### Determination of the biaxial strain in the (10-10) plane that yields a target mean nearest-neighbour distance in InN (wurtzite)

This study seeks the biaxial strain in the (10-10) plane that brings the mean nearest-neighbour distance of InN (wurtzite) to 2.131 Å, within 0.002 Å, by means of PBEsol calculations with VASP. Calculations could be carried out only at -4.5, -3, -1.5 and 0 %.

At −3 %, the first result is 2.137 Å.

The value obtained so far is too high. Since stretching a crystal usually moves its atoms apart, the next run used −4.5 %, which gave 2.128 Å. Results for the neighbouring settings −4.5 % and −3 % lie on either side of the target of 2.131 Å, and neither is within the tolerance. The best available setting is thus −4.5 %, which gives 2.128 Å. Interpolating linearly between the two results yields an estimate of about −4.0 %.